## Looking through films that contain cadmium for a crystal of the right ionisation energy

Here the search is over 14 films that contain cadmium for an ionisation energy of 4.840 eV, allowing 0.090 eV. The calculations are done one at a time with PBEsol in GPAW 26.7.0. From earlier calculations, the mean nearest-neighbour distance of each candidate is already known:

```
candidate         crystal structure                     film  mean nearest-neighbour distance (Å)
Zn2CdHgS4(010)                   Cm                    7.9 Å                               2.3283
CdTe(11-20)                wurtzite                    6.9 Å                               2.7538
Na2CdCl4(010)                  Pbam                   11.8 Å                               2.6239
ZnCdSe2(11-20)                  R3m                    8.3 Å                               2.4518
Cd2PCl(11-20)                   R3m                    4.3 Å                               2.4503
CdHg2Te2Se(010)                   –  14 Å, Se at the surface                               2.7108
HgCdTe2(11-20)                 P3m1                    6.9 Å                               2.7597
CdPb2SeS2(10-10)              P-3m1                    3.6 Å                               2.5900
Cd3Te2Se(100)                 I-4m2                    4.5 Å                               2.6537
CdSnO3(001)                    Pnma                    8.2 Å                               2.0850
Cd2SeS(110)                       –    8 Å, S at the surface                               2.5718
Cd3SeS2(100)                   Imm2                    8.4 Å                               2.4883
Cd2SnO4(010)                   Pbam                   10.0 Å                               2.0950
BaCd2Sb2(10-11)               P-3m1                    3.7 Å                               2.9177
```

In films that contain cadmium, the mean nearest-neighbour distance and ionisation energy have tended to move in opposite directions in earlier results: a larger mean nearest-neighbour distance mostly means a lower ionisation energy. That guides the search. For the first calculation I took CdPb2SeS2(10-10). The result is 4.500 eV. Since the result is too low, I moved to a crystal with a smaller mean nearest-neighbour distance, namely Cd3SeS2(100) (2.4883 Å), which gives 5.887 eV. From a straight line through the two most recent results, the target should sit at a mean nearest-neighbour distance of about 2.5651 Å. The best match left is Cd2SeS(110) at 2.5718 Å, giving 5.260 eV. After three runs, the search ends without a match. Going by the results so far and the rule that guided the search, the crystal we want should have a mean nearest-neighbour distance between 2.5718 Å and 2.5900 Å, but none of the candidates left untried falls in that range. The closest result was that of CdPb2SeS2(10-10), at 4.500 eV.